Which of the crystals that contain rhenium has the wanted formation energy

Among 13 crystals that contain rhenium, one is sought whose formation energy lies within 0.0400 eV/atom of -0.7359 eV/atom. Candidates are calculated one after the other, using rev-vdW-DF2 in Quantum ESPRESSO 7.5.

Earlier calculations provide these values of the mean nearest-neighbour distance:

```
candidate   structure  mean nearest-neighbour distance (Å)
ReWMo2S8         Pmm2                               2.4020
PdReTe4         P-3m1                               2.7130
ReMo3S8          Pmm2                               2.4019
ReMo3Se3S5       P3m1                               2.4493
NbReW2S8         Pmm2                               2.4126
PtReS4           P2/m                               2.3899
V2ReWS8          Pmm2                               2.3585
TiReSe4         P-6m2                               2.5435
Re2W2Te7Se         Pm                               2.6830
ReW2MoSe8        Pmm2                               2.5297
TaReSe2S2        P3m1                               2.4752
ReTe2            Pa-3                               2.7007
ReMoTe2S2       P-6m2                               2.5658
```

The choice is guided by earlier results for crystals that contain rhenium. In these, a larger mean nearest-neighbour distance mostly comes with a higher formation energy. The first run is for ReW2MoSe8. Its formation energy is -0.4766 eV/atom. Too high. ReMo3Se3S5 is chosen next for its smaller mean nearest-neighbour distance of 2.4493 Å. The result is -0.7552 eV/atom. This crystal is the one sought. The search ends.